**Search over biaxial strain in the (001) plane for a set volume per atom in MnGa4 (Im-3m)**

Question: which biaxial strain in the (001) plane brings the volume per atom of MnGa4 (Im-3m) to 17.896 Å³, within 0.040 Å³? Method: MACE-MPA-0 in MACE. The choice of setting is limited to 0, +1.2, +2.4 and +3.6 %.

The first run, at +1.2 %, gives 18.164 Å³. The last result was too high. The choice of the next setting follows from the fact that stretching a crystal usually gives it more volume. That setting is 0 %. It yields 17.901 Å³. The search ends here, after two runs. The result is within the tolerance.